A crystal with a density of 8.50 g/cm³, within a tolerance of 0.30 g/cm³, is sought among 8 crystals of space group Pmc2_1. Calculations are performed one crystal at a time, with r2SCAN in VASP. The candidates and their previously known mean atomic masses are as follows.

```json
[
  {"candidate": "ZrNiSi2", "mean atomic mass (u)": 51.5},
  {"candidate": "MgAlNO", "mean atomic mass (u)": 20.3},
  {"candidate": "NiPdSiGe", "mean atomic mass (u)": 66.5},
  {"candidate": "PdPtGe2", "mean atomic mass (u)": 111.7},
  {"candidate": "HfWSi2", "mean atomic mass (u)": 104.6},
  {"candidate": "Pt2WSi3", "mean atomic mass (u)": 109.7},
  {"candidate": "ScTaGa2Ni2", "mean atomic mass (u)": 80.5},
  {"candidate": "SrMgC2O6", "mean atomic mass (u)": 23.2}
]
```

In earlier results for crystals of space group Pmc2_1, the mean atomic mass and the density mostly rise together: a higher mean atomic mass goes with a higher density. This trend is used in selecting the next candidate. The search begins with PdPtGe2, giving 11.37 g/cm³. To bring the value down, the search moved to a lower mean atomic mass: ScTaGa2Ni2, with 80.5 u, gave 9.02 g/cm³. A straight line through the last two results put the target at a mean atomic mass of about 73.6 u. Of the remaining candidates, NiPdSiGe came nearest (66.5 u) and gave 7.88 g/cm³. The search was ended without a match. On the basis of the results so far and the rule that guided the search, the wanted crystal is expected to have a mean atomic mass between 66.5 u and 80.5 u, but none of the untried candidates falls in that range. The closest result was obtained for ScTaGa2Ni2, at 9.02 g/cm³.